### Finding a wanted maximum zone-centre phonon frequency without LO shift among crystals of space group Immm

The search covers 8 crystals of space group Immm, with the goal of a maximum zone-centre phonon frequency without LO shift of 778.2 cm⁻¹ to within 20.0 cm⁻¹. Candidates are calculated one by one with PET-OMat-S as implemented in UPET 0.3.1. The table below lists the volume per atom of each candidate, taken from earlier calculations.

\begin{tabular}{lr}
\hline
candidate & volume per atom (Å³) \\
\hline
YSc4N5 & 12.191 \\
Sn3SeS2 & 25.903 \\
Pb3SeS2 & 28.065 \\
NbWSi2 & 15.293 \\
HgPb2Te3 & 33.278 \\
Ti2NbVO8 & 11.169 \\
Hf2MoN3 & 11.204 \\
CoPt2Si6 & 15.057 \\
\hline
\end{tabular}

In earlier results for crystals of space group Immm, those with a larger volume per atom mostly had a lower maximum zone-centre phonon frequency without LO shift. The search relies on this trend when choosing candidates.

Starting with NbWSi2, the search obtains a maximum zone-centre phonon frequency without LO shift of 387.2 cm⁻¹. The result lies below the target, so the search turns to Ti2NbVO8, whose volume per atom of 11.169 Å³ is smaller. Its calculated value is 773.3 cm⁻¹. That result is within the tolerance, so this is the crystal that was sought.